For GaAs (zinc blende), the biaxial strain in the (001) plane is sought at which the density equals 5.338 g/cm³ within a tolerance of 0.010 g/cm³. The calculations are done with PET-MAD-S 1.6 in UPET 0.3.1. Runs are possible at -1.2, 0, +1.2 and +2.4 %, and at no intermediate or other setting.

Starting at 0 %, the calculation gives 5.262 g/cm³.

With the value too low, the choice of the next setting follows from physics: stretching a crystal usually lowers its density. The run at -1.2 % gives 5.336 g/cm³. The target is thus met within the tolerance, and the search concludes after two runs.